At what share of S replaced by Te does CdHgSeS (R3m) reach a lattice parameter a of 4.4647 Å, to within 0.0100 Å? To find out, we run PBEsol calculations in VASP 6.6.1 at several settings. The set of settings that can be run is fixed to 0, 25, 50, 75 and 100 %.

At 25 %, the first calculation comes out at 4.2981 Å. Too low so far. A second run at 75 % will show which direction to take, and it gives 4.4156 Å.

Drawing a straight line through the last two points puts the target near 96 %. We run at 100 %, the closest setting we can use, and get 4.4707 Å. This meets the target within the tolerance. The search took three runs in total.